We seek the share of Si replaced by Ni at which Ti2Si3Ge (C2) has a lattice parameter b of 7.772 Å, to within 0.020 Å, and determine it with MACE-MPA-0 calculations in MACE 0.3.16. For this question the available settings are 0, 33.3, 50 and 83.3 %, and the answer must be drawn from among them.

At 33.3 %, the starting point, the result is 8.039 Å. The value is too high. Since one run alone does not show which way to go, we make a second at 83.3 %, which gives 7.773 Å. The result meets the target of 7.772 Å within the tolerance, which ends the search after two runs.